# Searching crystals of three elements for a crystal with a wanted mean nearest-neighbour distance

We search 13 crystals of three elements for one with a mean nearest-neighbour distance of 2.3138 Å (to within 0.0300 Å), calculating candidates one by one with PET-OMat-S in UPET.

Each candidate's mean atomic mass is already available, as shown below.

\begin{tabular}{lrr}
\hline
candidate & structure & mean atomic mass (u) \\
\hline
MgInSb & half-Heusler & 86.96 \\
Si3Ge3Sn2 & Cm & 67.45 \\
CoBiO3 & P4mm & 63.18 \\
Ti2Ga6C & Fm-3m & 58.45 \\
Cr2AsP & Pmn2\_1 & 52.47 \\
Ta2PtW & P4/mmm & 185.20 \\
PtRhPb4 & I422 & 187.80 \\
Pb3Te2Se & P-6m2 & 159.30 \\
GdFe2Ge2 & I4/mmm & 82.84 \\
TiRu4Mo3 & Cmmm & 92.50 \\
K2SnI6 & Fm-3m & 106.48 \\
Ni2RuGe6 & P-3m1 & 72.69 \\
AlFe2Co3 & P4/mmm & 52.58 \\
\hline
\end{tabular}

In earlier results for crystals of three elements, candidates with a higher mean atomic mass were mostly those with a larger mean nearest-neighbour distance. This informs which one we try next.

1. The first candidate is MgInSb, with a mean nearest-neighbour distance of 3.0736 Å.
2. The value is above the target. The next candidate should have a lower mean atomic mass. Cr2AsP has 52.47 u, and it gives 2.3431 Å.

This crystal fits the search, and no further candidates need to be checked.